The question is at which share of Al replaced by Ga the formation energy of Al5InAs5P (Cm) comes to −0.314 eV/atom, within 0.006 eV/atom. It is settled by WC calculations run in SIESTA. We can run at 0, 40, 60, 80 and 100 %, nothing in between.

First run at 0 % gives −0.439 eV/atom. First run at an end of the range: too low. Remaining settings all lie on one side, and 40 % is next, with −0.382 eV/atom. Drawing a straight line through the last two results puts the target near 88 %. Next run at 80 %, the nearest available, gives −0.331 eV/atom. By a straight line through the last two points, the target lies at about 93 %. The run at 100 %, the closest setting available, gives −0.303 eV/atom. No setting meets the target of −0.314 eV/atom. The results of 80 % and 100 %, neighbouring settings, lie on either side of it, but neither is within the tolerance. Closest is 100 %, with −0.303 eV/atom. A straight line between the two results reaches −0.314 eV/atom at about 92 %.